At which biaxial strain in the (001) plane does MnZnS2 (Cm) attain a volume per atom of 20.46 Å³, to within 0.02 Å³? This was determined from PBE calculations performed with the unnamed code. Calculations are available only at the following settings: -0.5, 0, +0.5 and +1 %.

An initial calculation at 0 % yields 20.58 Å³.

Because stretching a crystal usually gives it more volume, a value that is too high indicates on which side the target lies. The next run was therefore made at -0.5 % and yielded 20.46 Å³.

With 20.46 Å³ at -0.5 %, the target of 20.46 Å³ is reached after two runs.